**Biaxial strain in the (001) plane as a control on the static permittivity of ZrTi3O8 (Pm)**

I now ask what biaxial strain in the (001) plane brings the static permittivity of ZrTi3O8 (Pm) to 11.48, allowing a tolerance of 0.07. To find out, I carried out a series of r2SCAN calculations in the unnamed code. The available data are limited to the settings -2.4, -1.6, -0.8 and 0 %.

The first run, at 0 %, gives 12.90. I began at one end of the range of settings, and the result there was too high. All remaining candidates lie on the opposite side, so the second run uses -1.6 %. It gives 11.64. The last step went in the right direction but not far enough, so I moved further, to -2.4 %. This gives 11.27. Between -2.4 % and -1.6 %, which are adjacent among the available settings, the result passes through 11.48, but neither setting gives a value within the tolerance. I therefore report -1.6 % as the closest, with 11.64. Linear interpolation places the target at about -1.95 %.